The task: find one of 17 crystals of space group Cmcm whose effective electron mass is 0.54 mₑ, within 0.05 mₑ. We calculate candidates one by one with r2SCAN in GPAW.

The table below shows the minimum direct gap for each candidate, taken from earlier calculations.

```
candidate	minimum direct gap (eV)
CaSO4	7.47
NaPF4	4.11
CsAuO	1.98
SnS	1.04
TlPbI3	2.50
TaNbO5	1.75
NaCu2Br3	1.83
K2CuSb	1.50
CsCu2Br3	1.88
AgBr	2.09
CsCu2Cl3	2.30
ZrAl2O5	5.47
Cu2AgBr3	1.11
CsLi2Cl3	6.28
NaBCl4	6.56
TlCu2Br3	2.19
RbAuSe	2.39
```

The choice follows a trend from earlier results for crystals of space group Cmcm: a larger minimum direct gap mostly comes with a larger effective electron mass.

1. The search begins with CsLi2Cl3, at an effective electron mass of 0.45 mₑ.
2. We need a higher value, so we move to a larger minimum direct gap. NaBCl4 has 6.56 eV and gives 0.48 mₑ.
3. Below the target. Next comes CaSO4, with a larger minimum direct gap of 7.47 eV. It gives 0.52 mₑ.

So this crystal is the one we want. The search ends.